The aim here is to find the pressure at which HgRuP2 (R3m) has a volume per atom of 20.5 Å³, to within 0.1 Å³. The runs were done with PBE in VASP 6.6.1. Bear in mind that we can only look at 0, 1.5, 3 and 6 GPa, since those are the settings for which runs can be done here.

At 0 GPa, the starting point, the result is 21.2 Å³. The value so far is too high. Since pressure lowers the volume per atom, the next setting to try is 3 GPa, which gives 20.5 Å³. This is within the tolerance of the target, so the search stops here after two runs.